## Searching films with (0001) faces for the desired work function

Which of 13 films with (0001) faces has a work function of 3.996 eV, within 0.080 eV? The candidates were calculated one at a time with PBEsol in CP2K 2026.2 to answer this. Earlier calculations give the mean nearest-neighbour distance of every candidate, and these values are collected in the following table.

```
candidate        crystal structure                              film  mean nearest-neighbour distance (Å)
AlIn2Ag2(0001)                   –           12 Å, Al at the surface                                 2.80
Ti(0001)                    P6/mmm                            13.2 Å                                 2.68
TaGe2(0001)                      –            9 Å, Ta at the surface                                 2.61
RuMo(0001)                       –            9 Å, Mo at the surface                                 2.63
TaNbSi4(0001)                    –            9 Å, Ta at the surface                                 2.59
GeSnBr(0001)                     –  7 Å, H-capped, Br at the surface                                 2.50
Ru(0001)                       hcp                             8.6 Å                                 2.59
Rh2S3(0001)                   R-3c                             5.3 Å                                 2.22
LuAl3(0001)               P6_3/mmc                             9.2 Å                                 2.85
BaPb3(0001)                      –           14 Å, Pb at the surface                                 3.45
Ba5In6Pb9(0001)                  –           14 Å, In at the surface                                 3.40
In2Ag2Sn(0001)                   –           12 Å, Sn at the surface                                 2.85
In3Cd(0001)               P6_3/mmc                             5.4 Å                                 3.24
```

Among films with (0001) faces, a larger mean nearest-neighbour distance has mostly gone along with a smaller work function in earlier results, which served as a guide in this search.

The first candidate is Ru(0001), whose work function comes out as 5.239 eV.

To bring the value down, the search moves to a larger mean nearest-neighbour distance and takes In3Cd(0001) (3.24 Å), which gives 4.044 eV.

That matches 3.996 eV within the tolerance, so this crystal is the one being looked for.